In this exercise I search 15 crystals that contain indium for an elastic constant C11 of 57 GPa, within 6 GPa, calculating one candidate at a time with PET-OMAD-S in UPET 0.3.1.

From earlier calculations I already know the mean nearest-neighbour distance of every candidate:

| candidate | mean nearest-neighbour distance (Å) |
|---|---|
| KInSe2 (I4/mcm) | 2.822 |
| ZnGaInSe4 (I-4) | 2.459 |
| ZnIn2Te4 (I-4) | 2.698 |
| Al3InBAs5 (R3m) | 2.366 |
| Ga2In4Sb5As (P3m1) | 2.688 |
| Al2In6AsP7 (P3m1) | 2.481 |
| GaIn4As3N8 (P3m1) | 2.049 |
| GaIn2As3 (P3m1) | 2.545 |
| MgIn2GeN4 (I-4) | 1.975 |
| InAlSb2 (P3m1) | 2.707 |
| AlIn4Sb4As (R3m) | 2.718 |
| Al3InN4 (I4/mmm) | 2.045 |
| Al2InSbAs2 (P3m1) | 2.542 |
| AlIn2Bi2P (I-4m2) | 2.668 |
| Cs2NaInF6 (Fm-3m) | 2.330 |

In earlier results for crystals that contain indium, the mean nearest-neighbour distance and the elastic constant C11 mostly move in opposite directions: a larger mean nearest-neighbour distance usually means a lower elastic constant C11. I let this guide the search.

I start with GaIn4As3N8. The calculation gives 169 GPa. Since the value is too high, I move to ZnGaInSe4, whose mean nearest-neighbour distance is larger at 2.459 Å. The result is 57 GPa. This is the crystal I was looking for, so the search ends after two runs.